**Finding the biaxial strain in the (001) plane that gives Ba2TiSnO6 (P4/mmm) a chosen mean nearest-neighbour distance**

For Ba2TiSnO6 (P4/mmm), the question is at which biaxial strain in the (001) plane the mean nearest-neighbour distance reaches 2.196 Å, within 0.002 Å. Calculations with MACE-MPA-0+D3(BJ) in MACE 0.3.16 answer it one run at a time. The calculations can only be carried out at a fixed set of settings, namely -1.5, 0, +1.5 and +3 %.

We begin at 0 %, which gives 2.174 Å. It is known that stretching a crystal usually moves its atoms apart. Because the result obtained so far is too low, the next run uses +3 %, and it yields 2.195 Å. This result is within the tolerance, which brings the search to an end.